It is asked which of 10 crystals of space group Cmcm has a transverse speed of sound of 1.740 km/s, within 0.090 km/s. The transverse speed of sound is calculated with MACE-MPA-0 in MACE for one candidate at a time. The table below lists the volume per atom of the candidates, as obtained in earlier calculations.

\begin{tabular}{lr}
\hline
candidate & volume per atom (Å³) \\
\hline
CsAgO & 30.7 \\
ZrPb2 & 25.4 \\
CoCu3 & 11.8 \\
AlPtRu & 14.3 \\
Al2SnO5 & 11.3 \\
CsCaYTe3 & 41.6 \\
Cu3Ag3Pt & 15.1 \\
SrTi2PbO6 & 12.4 \\
ZrTiGe & 18.3 \\
Na2TeO4 & 16.2 \\
\hline
\end{tabular}

Among crystals of space group Cmcm, earlier results indicate that the transverse speed of sound is mostly lower where the volume per atom is larger. The candidates are selected with this in mind.

1. A value of 2.147 km/s results for Na2TeO4, the first candidate.
2. To lower the result, a crystal with a larger volume per atom is required, and ZrPb2, with 25.4 Å³, is selected. It gives 1.655 km/s.

This crystal meets the target of 1.740 km/s within the tolerance and is thus the one that was sought. The search required two runs.